The aim is to find, among 9 crystals that contain nitrogen, a crystal with a density of 6.71 g/cm³, to within 0.09 g/cm³. Each candidate is calculated in turn with LDA in SIESTA 5.4.2. Each candidate's mean atomic mass is known in advance. The table gives it.

```
candidate     structure  mean atomic mass (u)
LiCdN      half-Heusler                 44.45
Ga2B3AsN4          Imm2                 30.28
Al3SbN2            P3m1                 38.45
ZrHfN2            P-6m2                 74.43
CaZrN2             R-3m                 39.83
Sc2AlN3          P2_1/m                 26.49
Sc2GaN3           P-3m1                 33.61
GaInN2             P3m1                 53.14
BSbN2             P-6m2                 40.15
```

For crystals that contain nitrogen, earlier results show mean atomic mass and density mostly rising together: a higher mean atomic mass usually means a higher density. I pick candidates accordingly.

My first run is for BSbN2. The density is 5.63 g/cm³.

Too low. I pick LiCdN, with a higher mean atomic mass of 44.45 u, and get 6.12 g/cm³.

From a straight line through the two latest results, the target lies near a mean atomic mass of 49.63 u. GaInN2, with 53.14 u, is closest and gives 6.70 g/cm³.

This crystal meets the target, which ends the search after three runs.